## Tuning the phonon-limited electron mobility at 300 K of BeSe (zinc blende) by biaxial strain in the (001) plane

The biaxial strain in the (001) plane is sought at which the phonon-limited electron mobility at 300 K of BeSe (zinc blende) comes to 715.9 cm²/(V s), to within 8.0 cm²/(V s). Runs use PBEsol with Quantum ESPRESSO 7.5. The mobility also draws on other calculations: HSE06 bands from VASP, and GGA electron–phonon couplings from Quantum ESPRESSO. Calculations are available only at -2.25, -1.5, -0.75 and 0 %.

The search begins at 0 % with a result of 563.1 cm²/(V s). Because the first run, at the end of the range, gave too low a value, all remaining candidates lie on one side. The next is -0.75 %, with a result of 619.1 cm²/(V s). By linear estimate from the last two runs, the target lies near -2.05 %. The run at -2.25 %, the closest setting available, gives 720.1 cm²/(V s). The result meets the target of 715.9 cm²/(V s) within the tolerance. The search is complete.